Using CP2K 2026.2 at the optB88-vdW level, I search for the strain along [11-20] under uniaxial stress that brings the density of TaWS4 (P-6m2) to 7.21 g/cm³, with a tolerance of 0.01 g/cm³. I could only run calculations at -0.8, 0, +0.8 and +1.6 %, so the answer is restricted to these settings.

My first run, at -0.8 %, gives 7.24 g/cm³. At this point my result was too high. It is known that stretching a crystal usually lowers its density, so the next setting I chose was 0 %, and it yielded 7.21 g/cm³. This matches the target of 7.21 g/cm³ within the tolerance, so I stopped the search after two runs.